Matching a wanted volume per atom among crystals of space group C2/c

Among 8 crystals of space group C2/c, we search for one with a volume per atom of 12.3 Å³, within 0.5 Å³, calculating each candidate in turn with SevenNet-0 in SevenNet.

We already know the mean atomic mass for all candidates. Here are the values.

```
candidate	mean atomic mass (u)
CsLuC2O6	42.79
Na3ICl2	44.46
NaSbS2	52.22
LaTaO4	63.98
Sc2InN3	41.13
Li6Hf2S7	41.54
Li6Hf2O7	34.04
Li6Hf2Se7	63.43
```

Earlier results for crystals of space group C2/c show that those with a higher mean atomic mass mostly have a larger volume per atom as well. This trend guides the choice of candidates. The first candidate is NaSbS2, and its volume per atom comes out at 25.1 Å³. Since the value lies above the target, we choose Li6Hf2O7 for its lower mean atomic mass, 34.04 u. Its result is 10.5 Å³. That is too low, so we pick a crystal with a higher mean atomic mass: Sc2InN3, with 41.13 u. It gives 12.0 Å³. The result meets the target of 12.3 Å³, so this crystal is the answer.